# Determination of the biaxial strain in the (100) plane at which Y2ScInN4 (C2/m) attains a target density

The aim is to find the biaxial strain in the (100) plane at which the density of Y2ScInN4 (C2/m) equals 5.96 g/cm³ to within 0.01 g/cm³. Calculations were performed with PBE in VASP. Calculations are available only at -1, 0, +1 and +2 %.

A first run was made at 0 %. It gives 6.05 g/cm³. It is known that stretching a crystal usually lowers its density. As the value so far is too high, the next run used +1 % and yielded 5.96 g/cm³. This is within the tolerance, and the search ends after two runs.